Screening films that contain sodium for a target ionisation energy

To find a crystal among 10 films that contain sodium with an ionisation energy of 6.7 eV, within 0.1 eV, the candidates were calculated one by one with PBEsol, using VASP. Before the search, the band gap of every candidate was available from earlier work, and these values were tabulated as follows.

```
candidate          crystal structure    film  band gap (eV)
NaSi2N3(110)                  Cmc2_1   4.8 Å            2.8
NaLiCl2(110)                  P4/mmm  13.4 Å            5.3
Na2CdSnTe4(100)                I-42m  12.3 Å            0.8
NaSrAs(10-10)                  P-62m  20.2 Å            0.5
NaTaO3(001)                     Pnma  10.9 Å            2.9
Na4TlBrCl4(11-20)               R-3m   8.1 Å            3.5
Na3Ag2Cl5(010)                  Immm  11.0 Å            2.0
NaBeAs(11-20)               P6_3/mmc   3.8 Å            1.6
Na6BiSb(11-20)                 P-6m2   5.4 Å            0.4
Na4HgP2(11-20)                  R-3m   9.9 Å            0.8
```

Among films that contain sodium, earlier results had shown that a larger band gap was mostly accompanied by a higher ionisation energy. I used this to choose the next candidate.

Starting with NaSi2N3(110), the ionisation energy was found to be 4.2 eV. This was too low, so a crystal with a larger band gap was tried next: NaLiCl2(110), with a band gap of 5.3 eV. It gave 6.7 eV. With this result the crystal being looked for had been found, after two runs.